Finding the share of I replaced by Te that gives BiI (C2/m) a chosen lattice parameter c

At what share of I replaced by Te does the lattice parameter c of BiI (C2/m) reach 10.593 Å, to within 0.010 Å? We answer this with calculations using PET-MAD-S 1.6+D3(BJ) in UPET. Calculations can only be run at the following settings: 0, 8.33, 12.5 and 25 %.

Starting at 8.33 %, we obtain 10.558 Å.

That value is too low, but a single run does not show in which direction to move. A second run at 0 % gives 10.590 Å. This result is close enough to the target, so no further runs are needed.